Here the task is to find the share of Si replaced by Sn that brings the density of Si3GeO8 (P3) to 2.775 g/cm³, with a tolerance of 0.050 g/cm³. The runs are done with PBE in VASP 6.6.1. Keep in mind that the only settings I am able to compute are 0, 33.3, 66.7 and 100 %.

Starting at 66.7 %, I find 3.145 g/cm³.

The value is too high. With only one run I cannot yet tell in which direction to move, so I make a second run at 0 %, which gives 2.367 g/cm³.

If the value changed linearly, the target would be reached at about 35 %. The closest available setting is 33.3 %. It gives 2.785 g/cm³.

That is within the tolerance, so I stop here.